**Selection from point defects in crystals that contain nitrogen by substitution energy**

Target: a substitution energy of 2.5 eV within 0.1 eV, among 10 point defects in crystals that contain nitrogen. Each candidate was calculated individually with r2SCAN using the unnamed code.

The change in volume per atom of each candidate, taken from earlier calculations, is listed below.

| candidate | crystal structure | defect | change in volume (%) |
|---|---|---|---|
| HfWN2 | P-6m2 | O-doped, cell of 36 atoms | 0.1 |
| ScN | P6_3/mmc | Sb-doped, cell of 32 atoms | 7.1 |
| ScGa2N3 | P6_3mc | Si-doped, cell of 48 atoms | 2.8 |
| ScCu2N2Cl | P-6m2 | Sr-doped, cell of 24 atoms | 3.9 |
| HfTi3C2N2 | Pm | V-doped, cell of 32 atoms | -0.7 |
| SiGe5N8 | Pm | C-doped, cell of 28 atoms | 1.2 |
| MoN | P6_3mc | Cl-doped, cell of 32 atoms | 3.0 |
| Al2Ga4P5N | C2 | Si-doped, cell of 36 atoms | -0.2 |
| AgBC4N4 | P-43m | As-doped, cell of 40 atoms | 3.0 |
| BC2N | P222_1 | P-doped, −0.8% biaxial strain in the (010) plane, cell of 32 atoms | 2.2 |

Within point defects in crystals that contain nitrogen, earlier results link a larger change in volume per atom to a higher substitution energy in most cases. The candidates were chosen on this basis. The first candidate is O-doped HfWN2, with a substitution energy of -0.2 eV. Since the value falls short of the target, Cl-doped MoN was taken next because of its larger change in volume per atom of 3.0 %. The result is 3.7 eV. A straight line through the last two results puts the target at a change in volume per atom of about 2.1 %. Of the remaining candidates, P-doped BC2N (2.2 %) comes nearest and gives 4.2 eV. Against the rule of thumb, P-doped BC2N lies further from the target. Other factors than the change in volume per atom evidently matter. The search continues. To lower the result, a candidate with a smaller change in volume per atom was selected: C-doped SiGe5N8, with 1.2 %. It gives 2.5 eV. The result matches the target of 2.5 eV within the tolerance, so this is the crystal sought.